Goal: find among 15 crystals of space group R3 one with a formation energy of −0.95 eV/atom within 0.08 eV/atom. Candidates are calculated one after another using PBE in VASP 6.6.1.

For each candidate, the volume per atom is already known from earlier calculations. The values are:

```
candidate    volume per atom (Å³)
LuGa2InO6                   11.76
Ga6SbAs4P                   24.14
Zr6PC2N                     16.40
ZrMn2SnO6                   12.23
Nb3AlPtMo3                  16.44
ScMnBi2O6                   13.37
ZrTiCo2O6                   11.05
GaAgSn2O6                   12.36
AlGa4In3O12                 11.05
LaAl2SbO6                   11.24
Li2NbAsO6                   10.68
TiRu2BiO6                   11.99
Si7Ge                       18.80
KLiNbBiO6                   13.53
TiCr3Si4                    12.81
```

Among crystals of space group R3, a larger volume per atom mostly goes with a higher formation energy. This is known from earlier results. The search uses it to pick candidates. First: ScMnBi2O6. Result: −1.86 eV/atom. The value is too low, so the search moves to a larger volume per atom. Nb3AlPtMo3 has 16.44 Å³, and its result is −0.26 eV/atom. Linear estimate: volume per atom about 15.12 Å³. Closest left: Zr6PC2N, at 16.40 Å³. Value: −0.93 eV/atom. The target was −0.95 eV/atom. This crystal meets it. No further candidates are needed.